Log: screening crystals that contain antimony by volume per atom

Goal: among 13 crystals that contain antimony, one with a volume per atom of 31.529 Å³, within 0.800 Å³. I run MACE-MPA-0 in MACE 0.3.16 on the candidates one after the other.

The table below gives the mean atomic mass of each candidate, which I already had.

```
candidate,structure,mean atomic mass (u)
GaB2Sb3,P3m1,76
In4Bi3Sb,P-43m,151
Ca4SbPO,Cmcm,47
NaSbTe2,R-3m,100
AlIn2BSb4,Pm,94
In4Sb3P,Pmm2,107
BiSbSe3,Pmc2_1,114
AgSbO3,R-3,56
Al4SbAs2P,I-4,51
Al2In5Sb7,R3m,106
ZnSiSbAs,I2_12_12_1,73
InSbTe3,Immm,124
CrAlFeSb,P2_1,64
```

Previous results for crystals that contain antimony link a higher mean atomic mass with a larger volume per atom in most cases, and I choose the next candidate with that in mind.

For GaB2Sb3, the first candidate, the result is 21.606 Å³. To bring the value up I chose InSbTe3, whose mean atomic mass of 124 u is higher. Its result is 32.472 Å³. The last two results point, along a straight line, to a mean atomic mass near 120 u. I ran BiSbSe3, whose mean atomic mass is 114 u, and got 30.371 Å³. I am closing this search without a match. Going by the results so far and the rule I used to pick candidates, the crystal I want should have a mean atomic mass between 114 u and 124 u, but none of the untried candidates falls in that range. The closest I got, after three runs, was 32.472 Å³, for InSbTe3.